The volume per atom of CdSnBiSb (R3m) and the biaxial strain in the (0001) plane needed to hit the target

The question was what biaxial strain in the (0001) plane brings the volume per atom of CdSnBiSb (R3m) to 36.247 Å³, give or take 0.040 Å³. I searched for the answer with PBEsol in VASP 6.6.1. Of all the settings, only -0.75, 0, +0.75 and +1.5 % are open to me for runs.

I started at 0 % and got 35.635 Å³. The value so far was too low. Since stretching a crystal usually gives it more volume, I knew which side to go to, and the next run at +1.5 % gave 36.236 Å³. This is close enough to 36.247 Å³, and the search ended with that run.